HSE06@PBE calculations in GPAW are used to find, among 14 films that contain gallium, one with an ionisation energy of 5.762 eV. A result within 0.050 eV counts as a match. Candidates are calculated one by one. The crystal structures had been relaxed with PBEsol before these calculations.

The band gaps of the candidates come from earlier calculations. They are as follows.

| candidate | crystal structure | film | band gap (eV) |
|---|---|---|---|
| Al2GaInP4(010) | Cm | 7.9 Å | 2.08 |
| Al2GaInN4(11-20) | P3m1 | 8.1 Å | 2.41 |
| GaInP2(11-20) | R3m | 4.0 Å | 2.53 |
| Al4Ga2Sb3P3(11-20) | – | 9 Å, P at the surface | 1.21 |
| GaAlP2(100) | Pmn2_1 | 7.7 Å | 2.60 |
| Al2GaP3(100) | Imm2 | 3.9 Å | 2.99 |
| Ga3SbAs2(100) | Imm2 | 6.2 Å | 0.66 |
| AlGa3In2N6(10-10) | P31m | 4.9 Å | 1.85 |
| AlGa4As5(100) | Imm2 | 4.0 Å | 2.27 |
| Ga5SbAs4(100) | Imm2 | 8.2 Å | 1.49 |
| Ga5InAs6(10-10) | P31m | 6.1 Å | 1.51 |
| Ga3AlN4(010) | Cm | 6.3 Å | 3.31 |
| AlGaIn2P4(010) | Cm | 6.0 Å | 1.78 |
| AlGaSe3(010) | Cm | 3.8 Å | 1.81 |

For films that contain gallium, the band gap and the ionisation energy mostly rise together. Earlier results show this. The choice of the next candidate follows it.

The first run is for Ga3AlN4(010). Its ionisation energy is 6.778 eV. The result is above the target. The next candidate should have a smaller band gap. AlGaIn2P4(010), at 1.78 eV, gives 5.979 eV. The last two points, joined by a straight line, reach the target near a band gap of 1.36 eV. Ga5SbAs4(100) is the nearest candidate left (1.49 eV). It gives 5.196 eV. This is too low. A crystal with a larger band gap is next: Ga5InAs6(10-10), with 1.51 eV. It gives 5.727 eV. This crystal is the match. The search took four runs.